## Setting the volume per atom of CaClF (P4/nmm) by adjusting the biaxial strain in the (100) plane

Using VASP at the r2SCAN level, I search for the biaxial strain in the (100) plane that brings the volume per atom of CaClF (P4/nmm) to 17.934 Å³, with a tolerance of 0.040 Å³. Only the settings 0, +1.2, +2.4 and +3.6 % could be computed, so the answer has to be chosen from among them.

At +2.4 %, the first calculation yields 17.671 Å³. At this point my result was too low. It is known that stretching a crystal usually gives it more volume, so the next setting I chose was +3.6 %, and it yielded 17.961 Å³. This matches the target of 17.934 Å³ within the tolerance, so I stopped the search after two runs.